Candidates from crystals that contain yttrium with a required effective electron mass

The question here is which of 12 crystals that contain yttrium has an effective electron mass of 0.40 mₑ, within 0.04 mₑ. The effective electron mass is calculated one candidate at a time with PBE in GPAW 26.7.0. Before these calculations, all structures were relaxed with PBEsol. The following table lists the minimum direct gap of each candidate, taken from earlier calculations.

| candidate | minimum direct gap (eV) |
|---|---|
| YNbO4 (Cmmm) | 2.499 |
| LuYH6O6 (P-6) | 3.945 |
| Y6ZnSiN8 (Pm) | 1.291 |
| YMgGaSnN4 (Pm) | 0.960 |
| Y2GaBN4 (P3m1) | 1.141 |
| YAlGa2P4 (Pm) | 1.184 |
| LaYO3 (P-3m1) | 3.980 |
| Y2GaN3 (P3m1) | 1.049 |
| Y3AlGa2N6 (Cm) | 1.994 |
| LaYH6O6 (P-6) | 3.928 |
| YNbO4 (P2_1) | 2.924 |
| Y3ClO4 (P4/mmm) | 2.141 |

The choice of candidates is guided by earlier results for crystals that contain yttrium, in which a larger minimum direct gap mostly came with a larger effective electron mass.

Starting with LuYH6O6, we obtain an effective electron mass of 0.52 mₑ. This is too high, so a crystal with a smaller minimum direct gap is next: LaYH6O6, whose minimum direct gap is 3.928 eV. It gives 0.57 mₑ. The result for LaYH6O6 moved away from the target, against the rule of thumb. The minimum direct gap is evidently not all that counts, and the search continues. To bring the value down, we go to a smaller minimum direct gap. The candidate YNbO4 (P2_1), at 2.924 eV, gives 1.50 mₑ. The step to YNbO4 (P2_1) increased the distance to the target. Clearly the minimum direct gap does not account for everything, so we continue. Since the value is too high, the next candidate is YMgGaSnN4, with a smaller minimum direct gap of 0.960 eV. Its result is 0.18 mₑ. Following a straight line through the last two results, the target should lie near a minimum direct gap of 1.287 eV. The closest remaining candidate, Y6ZnSiN8 at 1.291 eV, gives 0.40 mₑ. This crystal is the one sought, and the search ends with five runs in total.